This search aims to identify, among 9 crystals that contain oxygen, one whose bulk modulus equals 201.34 GPa within 5.00 GPa. The bulk modulus of each candidate is computed individually with SevenNet-l3i5 in SevenNet.

The formation energy of each candidate is known from earlier calculations and is listed below.

| candidate | structure | formation energy (eV/atom) |
|---|---|---|
| Ba2ZrNbO6 | P4/mmm | -2.977 |
| RbO3 | I4/mcm | -0.643 |
| LaTi2TaO8 | I-4m2 | -2.960 |
| Al4GaBi3O12 | R3 | -2.105 |
| BaTaPO2 | P4/mmm | -1.957 |
| Sr6GaBiO2 | P4/mmm | -1.442 |
| BaSrTiSnO6 | Pmm2 | -2.653 |
| SrMg2CO | P3m1 | -0.743 |
| NbAlO4 | Cmmm | -2.676 |

The choice of the next candidate is guided by earlier results for crystals that contain oxygen, in which a higher formation energy is mostly accompanied by a lower bulk modulus. For BaTaPO2, the first candidate, the result is 142.97 GPa. Since the value falls short of the target, the next candidate should have a lower formation energy. The calculation for NbAlO4, whose formation energy is -2.676 eV/atom, gives 203.09 GPa. This lies within the tolerance, and the crystal is accordingly the one being looked for.